For Ge2SnN4 (Pm), the question is which share of Ge replaced by Si brings the band gap to 1.685 eV, within 0.050 eV. This is answered by calculations with PBEsol in the unnamed plane-wave code. Runs are limited to 0, 25, 50, 75 and 100 %, and no intermediate settings are available.

At 25 %, the starting point, the result is 1.344 eV. As the result is too low and the direction of change is not yet known, a second calculation follows at 0 %. It yields 1.028 eV. A straight line through the last two runs reaches the target at about 52 %. The nearest available setting is 50 %, which gives 1.690 eV. This lies within the tolerance, and the search is complete after three runs in total.